# Finding the biaxial strain in the (0001) plane at which MgZn2O3 (P-3m1) reaches a target mean nearest-neighbour distance

To find the biaxial strain in the (0001) plane that gives MgZn2O3 (P-3m1) a mean nearest-neighbour distance of 2.108 Å (within 0.002 Å), I ran a series of rigid-ion Morse calculations in LAMMPS. Of all the settings one might want, only 0, +1.5, +3 and +4.5 % can actually be computed.

The first calculation is at +3 % and yields 2.122 Å. The value so far is too high. Since stretching a crystal usually moves its atoms apart, the next setting to try is +1.5 %, which gives 2.107 Å. That counts as a match for the target, and the search is finished after two runs.